# Search over number of layers for a wanted band gap of MoSe2 (R3m)

What number of layers brings the band gap of MoSe2 (R3m) to 1.117 eV, within 0.050 eV? This was settled by calculations with LDA, using GPAW 26.7.0. Runs can only be carried out at the following settings: 1, 2, 3 and 5 layers.

At 5 layers, the first run gave 0.727 eV. Since the first run already used an extreme setting and its value came out too low, the search could only continue in one direction. The next run was made at 3 layers, which gave 0.910 eV. The last step went the right way but not far enough, so 2 layers, further on, was run next. It gave 1.096 eV. This agrees with the target of 1.117 eV within the tolerance. In total, three runs were made.